Selecting among crystals of three elements by shear modulus

Which of 8 crystals of three elements has a shear modulus of 89.7 GPa, within 3.0 GPa? We answer this by calculating the shear modulus of one candidate after another with PET-OMat-S in UPET 0.3.1. Earlier calculations provide the volume per atom of each candidate, listed as follows.

```
candidate     structure  volume per atom (Å³)
Nb3WO8             Cmmm                 12.38
CoNi2Ru            R-3m                 11.77
AlIn2Sb3           P3m1                 34.33
Fe7Co5Ni2          P2/m                 11.46
WGeO5              Amm2                 13.02
PdPtSi     half-Heusler                 15.68
Hf3NbC4            R-3m                 12.22
Na2NiCl4           Pbam                 21.65
```

The choice of candidates follows a trend from earlier results for crystals of three elements: a larger volume per atom mostly comes with a lower shear modulus. We start with CoNi2Ru, which gives 103.7 GPa. Being above the target, the result calls for a larger volume per atom. The next candidate, Nb3WO8 at 12.38 Å³, gives 91.3 GPa. This matches the target of 89.7 GPa, so the search ends with this crystal.